**A search among films that contain cadmium for a chosen ionisation energy**

I sought, among 9 films that contain cadmium, a crystal with an ionisation energy of 4.80 eV within 0.07 eV. The ionisation energy was computed with r2SCAN+rVV10 in the unnamed code, one candidate at a time.

For each candidate I already have the mean nearest-neighbour distance from previous calculations, which the following table lists.

| candidate | crystal structure | film | mean nearest-neighbour distance (Å) |
|---|---|---|---|
| BeCdTeSe(11-20) | P3m1 | 12.5 Å | 2.3555 |
| CdS(11-20) | wurtzite | 10.3 Å | 2.4921 |
| MgCdS2(11-20) | P3m1 | 12.2 Å | 2.4337 |
| CdSO4(100) | Pmn2_1 | 13.0 Å | 1.6014 |
| BeCdSn2P4(100) | I-4 | 14.2 Å | 2.3130 |
| CdPbSeS(11-20) | R3m | 6.3 Å | 2.6061 |
| CdO(001) | rock salt | 9.4 Å | 2.3382 |
| CdPbTe2(11-20) | R-3m | 6.7 Å | 2.9141 |
| Ba4CdHgSn2(10-10) | R-3m | 3.5 Å | 3.3579 |

In earlier results for films that contain cadmium, the mean nearest-neighbour distance and the ionisation energy have mostly moved in opposite directions, a larger mean nearest-neighbour distance going with a lower ionisation energy. I follow this trend in picking the next candidate.

For CdO(001), the first candidate, I obtain 5.00 eV. As the value is too high, I went on to MgCdS2(11-20), whose mean nearest-neighbour distance of 2.4337 Å is larger. The calculation gives 6.52 eV. Against the tendency I had assumed, MgCdS2(11-20) moves the value away from the target. This shows that the mean nearest-neighbour distance does not determine everything. The search continues. Since the value exceeds the target, the next candidate should have a larger mean nearest-neighbour distance. I chose Ba4CdHgSn2(10-10) (3.3579 Å) and obtained 2.59 eV. A straight line through the last two results puts the target at a mean nearest-neighbour distance of about 2.8382 Å. Of the remaining candidates, CdPbTe2(11-20) comes nearest, at 2.9141 Å, and it gives 4.79 eV. This crystal is the one sought, and four runs were enough to find it.